Finding the strain along [0001] under uniaxial stress that gives TiWCN (P3m1) a set volume per atom

SIESTA calculations with LDA guide the search. The target is a volume per atom of 9.797 Å³ for TiWCN (P3m1), within 0.010 Å³. We vary the strain along [0001] under uniaxial stress. Our data set gives results at -3, -2, -1 and 0 % only.

We start at 0 %. The result is 9.863 Å³. Physics points the way here: stretching a crystal usually gives it more volume. With the value too high, we pick -1 %. The result is 9.795 Å³. We are within the tolerance now, and the search stops after two runs. We interpolate between the runs. Exactly 9.797 Å³ comes at about -0.97 %.